The question here is at which biaxial strain in the (0001) plane the volume per atom of TaSe2 (R-3m) reaches 21.9 Å³, within 0.1 Å³. We answer it with r2SCAN+D3(BJ) calculations in VASP. The available settings for this search are -1.6, -0.8, 0, +0.8 and +1.6 %, so the answer has to be taken from these alone.

A first calculation at 0 % gives a value of 22.4 Å³. With the value too high, the choice of the next setting follows from the fact that stretching a crystal usually gives it more volume. Accordingly, -0.8 % is tried next, and it yields 22.1 Å³.

From a straight line through the latest two values, the target falls at roughly -1.33 %. Running the nearest setting, -1.6 %, gives 21.9 Å³. The search is therefore complete after three runs.